Which of 13 crystals of space group P2/m has a maximum zone-centre phonon frequency without LO shift of 201.42 cm⁻¹, within 10.00 cm⁻¹? We calculate the maximum zone-centre phonon frequency without LO shift for one candidate at a time with PBEsol in the unnamed code.

Earlier calculations give the volume per atom of each candidate, as listed below.

```
candidate   volume per atom (Å³)
ZnCu7                      11.55
ZrWTe2Se2                  23.81
Zr5HfN6                    11.73
TaW2Mo                     15.99
MnCoSb4                    20.20
TiMo3                      15.26
W3MoSi8                    13.34
TiRu3O8                    10.34
NaScZn4As4                 19.08
ZrNbMo2                    17.05
TiNbMo2                    15.86
Pb2SeS                     27.02
HfNbMo2                    16.97
```

Earlier results for crystals of space group P2/m show that those with a larger volume per atom mostly have a lower maximum zone-centre phonon frequency without LO shift, which helps guide the choice here.

Starting with TiNbMo2, the calculation gives 275.93 cm⁻¹.

Since the result is above the target, the next candidate should have a larger volume per atom. We pick NaScZn4As4 (19.08 Å³), which gives 232.10 cm⁻¹.

A straight line through the last two results puts the target at a volume per atom of about 21.33 Å³. Of the remaining candidates, MnCoSb4 (20.20 Å³) comes closest, and it gives 278.82 cm⁻¹.

This moves away from the target despite the rule of thumb, a reminder that the volume per atom is only a rough guide. We continue with MnCoSb4 set aside. With the result above the target, we try ZrWTe2Se2, whose volume per atom of 23.81 Å³ is larger. Its result is 256.15 cm⁻¹.

The last result is too high, which points to a crystal with a larger volume per atom. For Pb2SeS, with 27.02 Å³, we get 207.84 cm⁻¹.

That settles it: this is the crystal the search set out to find.